### Finding the thickness of a film with (100) faces that gives LiSc (P4/nmm) a wanted surface energy

At which thickness of a film with (100) faces does the surface energy of LiSc (P4/nmm) reach 0.865 J/m², within 0.001 J/m²? We answer this with PBEsol calculations in the unnamed code. Only the settings 4.8, 6.4, 8 and 9.6 Å are available for runs.

The search begins at 4.8 Å, which gives 0.862 J/m².

The first result, taken at an end of the range, was too low. That leaves settings on one side only, so we go on with 8 Å, which yields 0.945 J/m².

The runs at 4.8 Å and 8 Å lie on either side of the target, so we go to 6.4 Å between them and get 0.865 J/m².

The result is within the tolerance, so no more runs are needed. The search took three runs.